The biaxial strain in the (0001) plane that gives Li16Nb2N8O (R-3) a chosen mean nearest-neighbour distance

The question here is at which biaxial strain in the (0001) plane the mean nearest-neighbour distance of Li16Nb2N8O (R-3) reaches 2.017 Å, within 0.001 Å. It is answered with PBE calculations in VASP. For this question the available runs cover -1.6, -0.8, 0, +0.8 and +1.6 % only.

The first run, at 0 %, gives 2.011 Å. The value so far is too low, and since stretching a crystal usually moves its atoms apart, the next setting to try is +0.8 %, which gives 2.017 Å. This meets the target of 2.017 Å within the tolerance, and the search is complete.